At what share of Mg replaced by Ca does the effective electron mass of Mg4CdO5 (Immm) reach 0.44 mₑ, within 0.01 mₑ? Calculations with PBEsol in Quantum ESPRESSO answer the question. Runs were possible at a fixed set of values, namely 25, 50, 75 and 100 %.

A first run at 75 % returns 0.38 mₑ.

So far the value is too low. To learn which way to move, we also run at 100 %. That gives 0.44 mₑ.

That counts as a match for 0.44 mₑ. The search stops after two runs.